Suppose we need the density of Ga6InSb7 (R3m) to be 5.49 g/cm³, to within 0.01 g/cm³. At which strain along [11-20] under uniaxial stress does that happen? Calculations with r2SCAN in VASP can tell us. You cannot pick any value you like here. Runs are possible at -2, -1, 0, +1 and +2 %, and at no other settings.

The first calculation, at 0 %, gives 5.52 g/cm³.

So far the value is too high. Since stretching a crystal usually lowers its density, the next setting should lie on the side this points to, so we try +1 %. It gives 5.49 g/cm³.

This result is close enough to the target of 5.49 g/cm³, and the search stops here after two runs.